## Finding a target band gap among crystals that contain chlorine

Sought here is a crystal among 13 crystals that contain chlorine with a band gap of 5.81 eV, within 0.20 eV. Values come from HSE06@PBE in GPAW 26.7.0, one candidate at a time. Geometries come from an earlier relaxation with PBE+D3(BJ). Known values of mean atomic mass for the candidates are as follows.

```json
[
  {"candidate": "AuBiCl4", "structure": "Cmmm", "mean atomic mass (u)": 91},
  {"candidate": "SbPN2Cl4", "structure": "Cm", "mean atomic mass (u)": 40},
  {"candidate": "MgZnCl4", "structure": "C2/m", "mean atomic mass (u)": 39},
  {"candidate": "CaMgBr2Cl2", "structure": "Cm", "mean atomic mass (u)": 49},
  {"candidate": "Cd2HgCl6", "structure": "C2/m", "mean atomic mass (u)": 71},
  {"candidate": "TaAsCl8", "structure": "P2", "mean atomic mass (u)": 54},
  {"candidate": "NbSbCl8", "structure": "Cmmm", "mean atomic mass (u)": 50},
  {"candidate": "MgHgBr2Cl2", "structure": "Cm", "mean atomic mass (u)": 76},
  {"candidate": "BeBrCl", "structure": "Pban", "mean atomic mass (u)": 41},
  {"candidate": "SiSnPb2Cl12", "structure": "C2", "mean atomic mass (u)": 62},
  {"candidate": "CdCl2", "structure": "fluorite", "mean atomic mass (u)": 61},
  {"candidate": "AgBiAsCl", "structure": "R3m", "mean atomic mass (u)": 107},
  {"candidate": "Be2BrCl3", "structure": "Cm", "mean atomic mass (u)": 34}
]
```

The choice is guided by earlier results for crystals that contain chlorine: where the mean atomic mass is higher, the band gap is mostly smaller.

A first calculation, for TaAsCl8, returns 3.39 eV.

Since the result falls short of the target, Be2BrCl3 follows, with a lower mean atomic mass of 34 u, and yields 7.36 eV.

From the last two results, a straight line points to a mean atomic mass near 42 u. Running BeBrCl, at 41 u, gives 6.83 eV.

Drawing a straight line through the last two points suggests a mean atomic mass of roughly 54 u, so NbSbCl8 (50 u) is next. It gives 1.87 eV.

With the value too low, CaMgBr2Cl2 is tried next for its lower mean atomic mass of 49 u. Result: 5.78 eV.

That matches the target of 5.81 eV, so this is the crystal the search was looking for. Total: five runs.